Screening crystals that contain calcium by Young's modulus

Find one of 10 crystals that contain calcium whose Young's modulus is 81 GPa, within 8 GPa. You compute the candidates one after another using PBEsol in the unnamed plane-wave code.

The following table shows, for each candidate, the formation energy that earlier calculations report.

| candidate | structure | formation energy (eV/atom) |
|---|---|---|
| Ca5SeS4 | C2/m | −2.1857 |
| Ca6SiGeN2 | Fm-3m | −0.7509 |
| Ca2Mg4Te3S3 | C2/m | −1.3209 |
| SrCaO2 | P4/mmm | −2.8775 |
| Ca2GeO4 | P2_1/c | −2.6112 |
| Ba2SrCaAg4Bi4 | C2/m | −0.6362 |
| Ba2CaTi3O9 | Cmmm | −3.2039 |
| SrCaTi2O6 | P4/mmm | −3.2208 |
| Ca2CdSe2F2 | P-4m2 | −2.4003 |
| Ca4Bi2O | I4/mmm | −1.5740 |

Past results for crystals that contain calcium guide the search. In these crystals a higher formation energy mostly means a lower Young's modulus.

1. First you compute SrCaO2 and get 166 GPa.
2. The value is too high. Next is Ca4Bi2O, whose formation energy of −1.5740 eV/atom is higher, and the result is 78 GPa.

The value is close enough to 81 GPa, so this crystal is the answer.